Calculations with PET-OMAD-S in UPET 0.3.1 are used to find the share of Ge replaced by Si at which the volume per atom of Pt2Ge (P-62m) comes to 14.35 Å³, within 0.04 Å³. Runs are possible at 0, 33.3, 66.7 and 100 % and at no other settings.

A first run was made at 66.7 %, giving 14.60 Å³.

As the value is too high and the direction could not yet be judged, a second run was carried out at 33.3 %. A value of 14.92 Å³ was obtained.

According to a straight line through the last two points, the target lies at about 93 %. A run at the nearest setting, 100 %, yielded 14.32 Å³.

The value is accepted, since it falls within the tolerance of the target. The search ends after three runs.